The thickness of a film with (110) faces that gives InAlN2 (I-42d) a chosen mean nearest-neighbour distance

Here, PET-MAD-S 1.6+D3(BJ) calculations in UPET locate the thickness of a film with (110) faces that gives InAlN2 (I-42d) a mean nearest-neighbour distance of 1.893 Å to within 0.002 Å. Runs are possible at 5, 6.6, 8.3 and 10 Å only.

At 10 Å, the first calculation gives 1.914 Å.

The first result, from a setting at the end of the range, lies above the target. The remaining settings all lie on one side, and the search picks 8.3 Å from them. This run returns 1.908 Å.

The step went the right way and stopped short, so the run at 6.6 Å, further along, follows and gives 1.892 Å.

This lies within the tolerance, so the search stops here.